The aim was a transverse strain of 0.389 % for Ba2SnPbO6 (P4/mmm), with a tolerance of 0.040 %, reached by varying the strain along [100] under uniaxial stress. All runs were done in VASP at the PBEsol level. Runs were available for -1.5, -0.75, +0.75 and +1.5 %, and only for these.

A first run was made at +0.75 %. It gave −0.179 %.

The result up to this point was too low, and a crystal that is stretched in one direction usually shrinks across it. The search accordingly moved to −1.5 %, where the value was 0.381 %. With this the target of 0.389 % was met within the tolerance, and the search stopped.